Adjusting strain along [11-20] under uniaxial stress to reach a target mean nearest-neighbour distance in CaZn10Cd (P6/mmm)

The aim is to find the strain along [11-20] under uniaxial stress at which the mean nearest-neighbour distance of CaZn10Cd (P6/mmm) reaches 2.6870 Å, within 0.0008 Å, using MACE-MPA-0 calculations in MACE 0.3.16. For now, the runs are limited to the settings 0, +1.2, +2.4 and +3.6 %.

At 0 %, the first result is 2.6994 Å. Starting from an end setting gave a result that is too high. The search therefore proceeds in the one direction left open, to +1.2 %, where the result is 2.6930 Å. The linear estimate through the last two points is about +2.3 %. At +2.4 %, the nearest setting available, the result is 2.6875 Å. This lies within the tolerance, so the search ends here.